Which of 15 crystals of four elements has a maximum zone-centre phonon frequency without LO shift of 3484 cm⁻¹, within 30 cm⁻¹? The maximum zone-centre phonon frequency without LO shift is calculated with PET-MAD-S 1.6+D3(BJ) in UPET 0.3.1, one candidate at a time.

Values of the mean nearest-neighbour distance for all candidates were available from earlier calculations and are collected below.

```
candidate     structure  mean nearest-neighbour distance (Å)
MgScTe2I          I-4m2                                 2.83
InBiSb4Te9           Cm                                 2.99
Zn2BeHg3Te6          Cm                                 2.62
ScAl2Ga3P6         P3m1                                 2.37
GaCd2AgS4         I-42m                                 2.37
Ga3In3Sb2As4         Cm                                 2.53
CsNa2CuSe2         P4mm                                 2.69
Lu2BeP2S          P-6m2                                 2.35
ZnCdAsI             R3m                                 2.52
AlBPN              P3m1                                 1.77
LuAgNF              R3m                                 2.30
AlBSbN            P-6m2                                 1.99
Al2Se2BrCl         Pmm2                                 2.46
NaLi3H8N4            C2                                 1.30
BiSb3Te2Se4          Pm                                 2.84
```

Earlier results for crystals of four elements show that those with a larger mean nearest-neighbour distance mostly have a lower maximum zone-centre phonon frequency without LO shift. This trend guides the choice of candidates. The first candidate is Lu2BeP2S, with a maximum zone-centre phonon frequency without LO shift of 919 cm⁻¹. Below the target, the search moves to a smaller mean nearest-neighbour distance and takes NaLi3H8N4 (1.30 Å). This gives 3498 cm⁻¹. This crystal satisfies the tolerance and is the one looked for, and the search concludes after two runs.